The goal is the biaxial strain in the (0001) plane at which ZnNiSn2 (P-3m1) has a minimum optical phonon frequency of 116 cm⁻¹, to within 1 cm⁻¹. Each run uses PBE in the unnamed plane-wave code. Only -3, -2, -1 and 0 % are open to calculation.

The first run, at 0 %, gives 110 cm⁻¹. The result is too low, and the first run sat at the edge of the range. So only one direction is left. Running -2 % gives 120 cm⁻¹. A linear estimate from the last two points gives about -1.2 %. We run the closest available setting, -1 %, and get 116 cm⁻¹. That is within the tolerance, so no further run is needed. Total: three runs.